## A crystal with a chosen density of states near the Fermi level among films that contain vanadium

We search 13 films that contain vanadium for one with a density of states near the Fermi level of 0.742 states/eV per atom within 0.020 states/eV per atom, calculating the density of states near the Fermi level with PBEsol in VASP 6.6.1 for one candidate at a time. The following table gives the mean nearest-neighbour distance of each candidate as obtained in earlier calculations.

| candidate | crystal structure | film | mean nearest-neighbour distance (Å) |
|---|---|---|---|
| V2RhIr(110) | – | 8 Å, Rh at the surface | 2.55 |
| V2SiC(11-20) | R-3m | 5.7 Å | 2.09 |
| VNiP(110) | half-Heusler | 5.7 Å | 2.28 |
| VNi2(001) | Immm | 7.5 Å | 2.46 |
| VCoSi(100) | Pnma | 8.9 Å | 2.31 |
| TaNbVC3(010) | Imm2 | 6.6 Å | 2.09 |
| VRuO4(010) | P2_1/c | 7.2 Å | 1.84 |
| NbVC2(11-20) | P-6m2 | 7.6 Å | 1.95 |
| V3Co2RuSi3(100) | Imm2 | 3.9 Å | 2.18 |
| Ti2V2CN(100) | C2/m | 6.8 Å | 1.98 |
| VRh2Sn(100) | I4/mmm | 8.0 Å | 2.62 |
| V2AlC(11-20) | P6_3/mmc | 7.2 Å | 2.12 |
| VCrSe2(10-10) | P-3m1 | 6.3 Å | 2.45 |

Among films that contain vanadium, a larger mean nearest-neighbour distance mostly goes with a higher density of states near the Fermi level in earlier results. We use this trend to choose the next candidate.

1. The first candidate, TaNbVC3(010), gives 0.494 states/eV per atom.
2. Being below the target, this points to a crystal with a larger mean nearest-neighbour distance, and VCoSi(100), at 2.31 Å, yields 0.810 states/eV per atom.
3. A linear estimate from the last two points suggests a mean nearest-neighbour distance near 2.26 Å. The closest remaining candidate is VNiP(110), at 2.28 Å, giving 0.927 states/eV per atom.
4. For VNiP(110), the value departs from the target instead of approaching it, so mean nearest-neighbour distance only partly guides the choice. We proceed with further candidates. To bring the value down, we select V2AlC(11-20), whose mean nearest-neighbour distance of 2.12 Å is smaller, and obtain 0.740 states/eV per atom.

The result identifies this crystal as the one sought.